The search varies the biaxial strain in the (001) plane until the mean nearest-neighbour distance of Al6Co2RhRu3 (Cm) matches 2.459 Å within 0.004 Å, using PBEsol in VASP. Runs are possible at -3.6, -2.4, -1.2 and 0 % only.

A first run at 0 % returns 2.505 Å.

So far the result is too high, and stretching a crystal usually moves its atoms apart. The next run therefore uses -2.4 % and yields 2.461 Å. This result is close enough to 2.459 Å, and the search ends after two runs.